### How I found the pressure for a chosen density in HfV4C3 (P6_3/mmc)

The question is at which pressure the density of HfV4C3 (P6_3/mmc) reaches 7.938 g/cm³, within 0.010 g/cm³. I answered it with PET-MAD-S 1.6 calculations in UPET. My runs are limited to 0, 2.5, 5 and 7.5 GPa, with nothing in between.

First I tried 7.5 GPa. That gives 8.031 g/cm³.

The current value is too high. I went to 5 GPa because pressure raises the density, and that run returned 7.938 g/cm³.

That meets the target within the tolerance, after two runs.